At which share of P replaced by As does the mean nearest-neighbour distance of Al3GaB2P6 (Cm) come to 2.2412 Å, within 0.0050 Å? Calculations with PET-OMat-S in UPET give the answer. Keep in mind that runs exist for 0, 16.7, 66.7, 83.3 and 100 % only.

The first run, at 100 %, gives 2.2594 Å.

The first run was made at an extreme setting, and the result was above the target. Only one side of the range is left to try. With 66.7 % the value is 2.2153 Å.

From a linear estimate based on the last two runs, the target should lie at about 86 %. Running at 83.3 %, the closest available setting, gives 2.2418 Å.

This is within the tolerance, so the search stops here.